For Si3N4 (P31c), the shear strain between [0001] and [11-20] is varied until the minimum direct gap is 5.299 eV within 0.009 eV. All runs use r2SCAN in VASP 6.6.1. No settings other than 0, +1.8, +3.6 and +5.4 % are available for runs.

At +5.4 % the result is 5.224 eV.

The result of the first run, made at an end of the range, is too low. Only settings on one side are left, and +3.6 % comes next, giving 5.303 eV.

That is close enough to the target, so the search stops here.